# Selection among crystals of space group P6_3/mmc by mean nearest-neighbour distance

This search looks for a crystal with a mean nearest-neighbour distance of 2.640 Å, within 0.040 Å, among 15 crystals of space group P6_3/mmc. Each candidate is calculated separately with LAK as implemented in VASP.

The following table lists the mean atomic mass, already known, for each candidate.

```
candidate  mean atomic mass (u)
ZrMoN2                     53.8
Na3Bi                      69.5
C                          12.0
YScO3                      36.4
Ta2InC                    122.2
TiTa2AlC2                  76.8
Al                         27.0
VC                         31.5
RuMoN2                     56.3
Cu3Ge                      65.8
PtSb                      158.4
CsMgBr3                    79.4
TiAlMo2C2                  48.5
Ni2Si                      48.5
Ta2PC                     101.2
```

Earlier results show that for crystals of space group P6_3/mmc the mean nearest-neighbour distance is mostly larger when the mean atomic mass is higher. The choice of candidates follows this trend.

1. Na3Bi is calculated first. Its mean nearest-neighbour distance is 3.207 Å.
2. This is above the target, so a crystal with a lower mean atomic mass is taken next: C, with a mean atomic mass of 12.0 u. It gives 1.546 Å.
3. This is below the target, so a crystal with a higher mean atomic mass is taken next: Cu3Ge, with a mean atomic mass of 65.8 u. It gives 2.613 Å.

This lies within the tolerance, which identifies this crystal as the one sought.